**Selecting among crystals that contain tungsten a crystal with a prescribed density of states near the Fermi level**

Using optB88-vdW in SIESTA, the density of states near the Fermi level is calculated for one candidate after another, in order to find which of 12 crystals that contain tungsten reaches 0.46 states/eV per atom within 0.04 states/eV per atom. The structures entering these calculations were taken from an earlier relaxation with r2SCAN. The candidates are listed below together with their known mean atomic mass.

```json
[
  {"candidate": "AuW", "structure": "CsCl type", "mean atomic mass (u)": 190.41},
  {"candidate": "Nb4W3Mo", "structure": "Pm", "mean atomic mass (u)": 127.39},
  {"candidate": "AlWMo", "structure": "I4mm", "mean atomic mass (u)": 102.26},
  {"candidate": "Ti4W5", "structure": "P-3m1", "mean atomic mass (u)": 123.41},
  {"candidate": "WMoSi2C4", "structure": "P3m1", "mean atomic mass (u)": 48.00},
  {"candidate": "VWN2", "structure": "Pmma", "mean atomic mass (u)": 65.70},
  {"candidate": "TiNbWSi6", "structure": "P2", "mean atomic mass (u)": 54.79},
  {"candidate": "V4W3", "structure": "I4/mmm", "mean atomic mass (u)": 107.90},
  {"candidate": "Ti5Ru4W", "structure": "P4/mmm", "mean atomic mass (u)": 82.75},
  {"candidate": "AlCuW", "structure": "Imma", "mean atomic mass (u)": 91.46},
  {"candidate": "ZrTiWSi6", "structure": "P2", "mean atomic mass (u)": 54.60},
  {"candidate": "ZrWC2", "structure": "P-6m2", "mean atomic mass (u)": 74.77}
]
```

Among crystals that contain tungsten, a higher mean atomic mass has in earlier results mostly gone with a higher density of states near the Fermi level, and the search is guided accordingly.

1. The search begins with Ti4W5. Its density of states near the Fermi level is calculated to be 1.27 states/eV per atom.
2. The result lies above the target. The next choice is therefore WMoSi2C4, whose mean atomic mass of 48.00 u is lower. Its result is 0.45 states/eV per atom.

As this agrees with the target value of 0.46 states/eV per atom within the tolerance, this crystal is the one sought.